**Which of the crystals that contain oxygen has the wanted band gap**

Using revPBE+D3(BJ) in CP2K, we calculate the band gap of 11 crystals that contain oxygen one by one until one reaches 1.288 eV, within 0.200 eV.

The table below lists the mean nearest-neighbour distance of each candidate, taken from earlier calculations.

```
candidate,structure,mean nearest-neighbour distance (Å)
Cd2As2O7,C2/m,1.8105
GeSnS2O2,Cmmm,2.1272
GeO2,I4_1/amd,1.8841
SiO2,rutile,1.7654
RbNaO,P4/nmm,2.3855
Al2O3,C2/m,1.7851
CdO,wurtzite,2.2138
ZnIn2O4,spinel,2.0884
MgSiO3,C2/m,1.7063
MgO2,R-3m,1.6957
Mg3ZnO4,P4/mmm,2.1051
```

Earlier data on crystals that contain oxygen show a tendency that helps here. Those with a larger mean nearest-neighbour distance mostly have a smaller band gap, and the next candidate is chosen accordingly.

First calculated is CdO, and the result is 0.000 eV. That is too low, so the next candidate has a smaller mean nearest-neighbour distance: ZnIn2O4, with 2.0884 Å. It gives 1.252 eV. This is close enough to 1.288 eV, so this crystal is the answer to the search.